The target is a minimum direct gap of 6.546 eV for SiP2O7 (P6_3/m), within 0.020 eV. The setting to vary is the biaxial strain in the (0001) plane. Each run uses r2SCAN in VASP. Relaxation of the structures was done earlier, with PBEsol. The available settings are -1.5, 0, +1.5 and +3 %, and no others.

We begin at 0 % and get 6.821 eV. Too high, and one run gives no direction. A second run follows at +1.5 %. It gives 6.693 eV.

The last two runs give a straight line. It reaches the target at about +3.2 %. We run at +3 %, the nearest setting, and get 6.540 eV. This is within the tolerance. The search ends.